The search covers 14 films that contain indium and looks for an ionisation energy of 3.81 eV within 0.08 eV. Each candidate is calculated in turn with PBEsol in GPAW. Geometries were relaxed with PBE in a preceding step.

The following band gaps come from earlier calculations on the candidates.

```
candidate         crystal structure                     film  band gap (eV)
AlIn2As3(010)                    Cc                   12.8 Å          0.864
AlInSbAs(11-20)                 R3m                    4.4 Å          1.442
GaInO3(0001)                    R-3                   14.3 Å          1.542
YScInN3(110)                   I4mm                    9.5 Å          0.706
ScInN2(11-20)                     –   7 Å, Sc at the surface          1.307
AlInP2(11-20)                   R3m                    8.1 Å          1.440
AgInTe2(110)                  I-42d                    7.0 Å          1.057
InAlSb2(11-20)                  R3m                    9.1 Å          0.840
GaInBiAs(11-20)                 R3m                    8.9 Å          0.554
Ga4InP5(100)                   Imm2                    7.9 Å          1.266
AlIn2N3(100)                      –  10 Å, In at the surface          0.769
AlGaInP3(11-20)                P3m1                    8.0 Å          1.392
Al2GaInP4(010)                   Cm                    4.0 Å          2.096
AlIn2AsP2(11-20)               P3m1                    8.3 Å          1.347
```

The choice is guided by earlier results for films that contain indium: a larger band gap there mostly comes with a higher ionisation energy.

The search starts with AlIn2AsP2(11-20), whose ionisation energy comes out as 5.34 eV.

Next, with a smaller band gap: YScInN3(110) (0.706 eV), giving 3.80 eV.

With this crystal the target 3.81 eV is met, and the search ends after two runs.